## Setting the biaxial strain in the (0001) plane for a given density of RhRu3 (P-6m2)

For RhRu3 (P-6m2), the biaxial strain in the (0001) plane is to be found at which the density comes to 12.86 g/cm³, with a tolerance of 0.01 g/cm³. The runs are done with PBEsol in VASP. Only the settings -1.5, -1, -0.5 and 0 % can be used for the runs.

The search is started at 0 %, where 12.69 g/cm³ results. Because stretching a crystal usually lowers its density, a value that is too low indicates on which side the next setting should lie. The setting -0.5 % was taken and yielded 12.78 g/cm³. The linear estimate from the last two runs is about -0.94 %. At -1 %, the closest setting available, 12.86 g/cm³ is obtained. Since the tolerance is satisfied, the search stops at this point, after three runs.

The runs are summarised below in the order in which they were made.

```
strain (%)  density (g/cm³)
0                     12.69
-0.5                  12.78
-1                    12.86
```